We have been determining, by calculation with PBEsol in GPAW, which share of S replaced by Se gives NaYS2 (R-3m) a mean nearest-neighbour distance of 2.760 Å to within 0.004 Å. The calculations could only be carried out at 0, 33.3, 50, 83.3 and 100 %, so the answer has to be read from these settings.

Our starting point was 83.3 %, where the calculation gave 2.833 Å. The result lay too high. To learn which way to move, we ran a second calculation at 33.3 %, giving 2.772 Å. The last step went in the right direction but not far enough, so we continued further to 0 %, which gave 2.763 Å. This lies within the tolerance, so the search ended here after three runs.